### Dependence of the minimum direct gap of Al3AsP2 (P3m1) on shear strain between [1-100] and [11-20]

This entry determines the shear strain between [1-100] and [11-20] at which the minimum direct gap of Al3AsP2 (P3m1) reaches 2.88 eV, within 0.02 eV, using G0W0@LDA calculations in ABINIT. The geometries used here come from an earlier relaxation with LDA. The data cover the settings 0, +2.25, +4.5 and +6.75 % and no others.

A first calculation at +4.5 % returns 2.75 eV.

The result falls short of the target. To find the direction, a second run follows at 0 % and yields 2.99 eV.

On a straight line through the previous two results the target falls at about +2.1 %. Running at +2.25 %, the nearest setting, gives 2.88 eV.

Here the result is close enough to 2.88 eV to fall within the tolerance, which ends the search.